**Looking through crystals of space group Fm-3m that contain oxygen for a given elastic constant C44**

The question is which of 9 crystals of space group Fm-3m that contain oxygen has an elastic constant C44 of 131 GPa, within 2 GPa. I calculated the elastic constant C44 for one candidate at a time, with PBEsol in the unnamed code. From earlier calculations we have the formation energy for each candidate:

| candidate | formation energy (eV/atom) |
|---|---|
| Ca2LiReO6 | -2.3387 |
| Sr2ScRuO6 | -2.5577 |
| Sr2LiReO6 | -2.4337 |
| Ba2LiReO6 | -2.4616 |
| Ba2TaGaO6 | -2.8409 |
| KBaTi2O6 | -2.7751 |
| Ba2TaAlO6 | -3.1216 |
| Sr2VReO6 | -2.5240 |
| Sr2HfGeO6 | -2.9047 |

I went by a trend seen in earlier results for crystals of space group Fm-3m that contain oxygen. Those with a higher formation energy mostly have a lower elastic constant C44.

Sr2LiReO6 came first. Its elastic constant C44 is 70 GPa. This falls short. Ba2TaAlO6 has a lower formation energy, -3.1216 eV/atom, so I tried it next. It gives 131 GPa. This is the one. The search among the crystals stops here.